Mean nearest-neighbour distance of Cd3SeS2 (Cm) as a function of share of S replaced by Te

A series of SevenNet-l3i5 calculations with SevenNet was used to identify the share of S replaced by Te at which the mean nearest-neighbour distance of Cd3SeS2 (Cm) comes to 2.707 Å, within 0.009 Å. Calculations are available only at the following settings: 0, 25, 50, 75 and 100 %.

The first setting, 50 %, gives a value of 2.655 Å.
The result is too low. Because one run does not reveal the trend, a further calculation at 25 % was carried out, giving 2.628 Å.
A linear estimate from the last two results places the target near 98 %. At the closest available setting, 100 %, we obtain 2.770 Å.
The straight line through the last two points meets the target at roughly 67 %. We therefore ran 75 %, the nearest available setting, and obtained 2.703 Å.
The tolerance is thus satisfied, and the search terminates after four runs.